The aim was a mean nearest-neighbour distance of 2.6323 Å for AgMo (Cmmm), within 0.0010 Å, by adjusting the strain along [001] under uniaxial stress. All runs were PBEsol calculations in GPAW 26.7.0. The set-up only allows runs at -2, -1, 0, +1 and +2 %, so I can't check any intermediate values.

Starting at 0 %, I obtained 2.6388 Å.

Since the result is above the target and one run says nothing about the direction, I ran a second calculation at +2 %, which came to 2.6278 Å.

A straight line through the last two runs reaches the target at about +1.2 %. The nearest available setting is +1 %, which gave 2.6324 Å.

That falls within the tolerance, so no further runs were needed.